# Selecting a crystal from mercury-doped crystals that contain arsenic by its substitution energy

Among 13 mercury-doped crystals that contain arsenic, I look for one whose substitution energy is 1.60 eV within 0.07 eV. Each candidate gets its own PBE calculation in VASP 6.6.1.

The distance to the site's neighbours of each candidate is known from earlier calculations and is listed below.

| candidate | crystal structure | defect | mean distance to neighbours (Å) |
|---|---|---|---|
| Al4Ga4Sb5As3 | Cm | Hg-doped, cell of 32 atoms | 2.731 |
| LiAg2AsO4 | I-42m | Hg-doped, cell of 32 atoms | 2.542 |
| AlGaInAs3 | Cm | Hg-doped, cell of 24 atoms | 2.645 |
| Li3As | P6/mmm | Hg-doped, cell of 32 atoms | 2.731 |
| AlGaSbAs | Cm | Hg-doped, cell of 32 atoms | 2.725 |
| GaIn2SbAs2 | P3m1 | Hg-doped, cell of 24 atoms | 2.690 |
| Al2Ga2AsN3 | P3m1 | Hg-doped, cell of 32 atoms | 2.286 |
| Al3GaAsP3 | Pmm2 | Hg-doped, cell of 32 atoms | 2.550 |
| Al2AsP | P3m1 | Hg-doped, cell of 36 atoms | 2.604 |
| GaIn2As2P | P3m1 | Hg-doped, cell of 24 atoms | 2.650 |
| Al4AsP3 | Amm2 | Hg-doped, cell of 32 atoms | 2.577 |
| GaInSbAs | R3m | Hg-doped, cell of 28 atoms | 2.716 |
| GaIn3As4 | R3m | Hg-doped, cell of 32 atoms | 2.651 |

In earlier results for mercury-doped crystals that contain arsenic, the substitution energy mostly went down when the distance to the site's neighbours went up. This guides the search.

First I calculate Hg-doped Li3As and get 1.11 eV. Too low, so I move to a smaller distance to the site's neighbours and pick Hg-doped GaIn3As4 (2.651 Å). The result is 1.22 eV. The result is below the target. Next is Hg-doped Al2AsP, with a smaller distance to the site's neighbours of 2.604 Å, which gives 2.22 eV. Linear estimate from the last two runs: a distance to the site's neighbours of about 2.633 Å. Of those left, Hg-doped AlGaInAs3 (2.645 Å) is nearest and gives 1.68 eV. Drawing a straight line through the last two points, I expect the target near a distance to the site's neighbours of 2.651 Å. I take Hg-doped GaIn2As2P, at 2.650 Å the nearest one left, and get 1.42 eV. No untried candidate has a distance to the site's neighbours in the window from 2.645 Å to 2.650 Å, which is where the results and the search rule point. I therefore end the search after five runs. The nearest value came from Hg-doped AlGaInAs3: 1.68 eV.